Search over biaxial strain in the (100) plane for a target band gap of ScTaO4 (Cmmm)

At which biaxial strain in the (100) plane does ScTaO4 (Cmmm) reach a band gap of 4.12 eV, within 0.01 eV? This is determined by calculations with HSE06 in VASP 6.6.1. Structure relaxation was carried out with PBEsol prior to the calculations reported here. The data set contains runs at -3, -2, -1 and 0 % and at no other settings.

A first calculation at -1 % gives 4.09 eV. Below target, direction unknown. Next run at -2 %: 4.06 eV.

A linear estimate based on the last two runs gives 0.0 %. The closest available setting is 0 %. It yields 4.12 eV. The result matches 4.12 eV within the tolerance. The search ends after three runs.